The target is a transverse speed of sound of 3.8 km/s ± 0.1 km/s for ScN (rock salt). The share of Sc replaced by In is varied and each setting is evaluated with PET-OMAD-S in UPET 0.3.1. Calculations are available only at the following settings: 0, 25, 50, 75 and 100 %.

The first run, at 50 %, gives 4.2 km/s. Too high. To determine the trend, a second run is made at 75 %, yielding 3.8 km/s. With 3.8 km/s at 75 %, the search ends after two runs.